We look for the strain along [111] under uniaxial stress that brings the volume per atom of MnAl (CsCl type) to 12.282 Å³, within 0.010 Å³, calculating each setting with PBEsol in Quantum ESPRESSO. Only the settings -1.5, -0.75, 0, +0.75 and +1.5 % are available, so the search is limited to these values.

Run one is at 0 %. It gives 12.378 Å³. Our value is too high, and stretching a crystal usually gives it more volume. The search therefore moves to -1.5 %, where we get 12.277 Å³. That result is close enough to the target of 12.282 Å³, and we stop after two runs.